**On the share of Ba replaced by Sr required for a chosen density in BaO (NiAs type)**

This study identifies, by calculation, the share of Ba replaced by Sr required for the density of BaO (NiAs type) to equal 5.075 g/cm³ within 0.050 g/cm³. All runs use MACE-MPA-0 as implemented in MACE. The settings considered here are limited to 0, 33.3, 66.7, 83.3 and 100 %.

The search begins at 33.3 %, where the value is 5.582 g/cm³. This exceeds the target, and a single run does not indicate the direction of change, so a second run is performed at 66.7 %, giving 5.261 g/cm³. A straight line through the last two runs reaches the target at approximately 86 %. The nearest available setting, 83.3 %, gives 5.095 g/cm³. The result agrees with 5.075 g/cm³ to within the tolerance, so the search ends here, after three runs in total.